### Band gap of In2SeS (P-6m2) as a function of strain along [11-20] under uniaxial stress

The question is at which strain along [11-20] under uniaxial stress the band gap of In2SeS (P-6m2) comes to 0.57 eV to within 0.01 eV. It is answered by calculations with PBE+D3(BJ) in VASP 6.6.1. Only the settings -1.5, -1, -0.5 and 0 % are available for the calculations.

Run 1, at 0 %, gives 0.51 eV.
Since the result at the extreme setting was already too low, the search continues on the one remaining side with -0.5 %, which gives 0.54 eV.
The last two runs, joined by a straight line, place the target at about -1.00 %. At -1 %, the nearest setting available, the result is 0.57 eV.
With this result inside the tolerance, the search is concluded.